This study searches for the share of Cl replaced by F that brings the volume per atom of LiCl (rock salt) to 10.4 Å³, to within 0.4 Å³, using PBEsol calculations in SIESTA. Runs can be performed at 0, 25, 50, 75 and 100 %, and at no settings in between.

The search begins at 50 %, with a result of 12.8 Å³. The value is above the target. Since one run alone does not indicate the direction, a second calculation follows at 25 %, yielding 14.8 Å³. A linear estimate from the last two results places the target near 80 %, so the next run is at 75 %, the closest available setting. It yields 10.6 Å³. This meets the target of 10.4 Å³ within the tolerance, so the search stops after three runs.